# Worked example: finding the biaxial strain in the (010) plane at which GaIn3Sb2As2 (Cm) reaches a chosen mean nearest-neighbour distance

The task: find the biaxial strain in the (010) plane at which GaIn3Sb2As2 (Cm) has a mean nearest-neighbour distance of 2.5804 Å, give or take 0.0020 Å. Each trial is a PBEsol calculation run in Quantum ESPRESSO 7.5. For this exercise, a calculation can be done at -1.2, 0, +1.2 and +2.4 %, but not in between or beyond these values.

Run one is at 0 % and yields 2.5956 Å. With the result too high, we use a piece of physics: stretching a crystal usually moves its atoms apart. That puts the next setting at -1.2 %, and the calculation gives 2.5815 Å. This is within the tolerance, so the search ends here.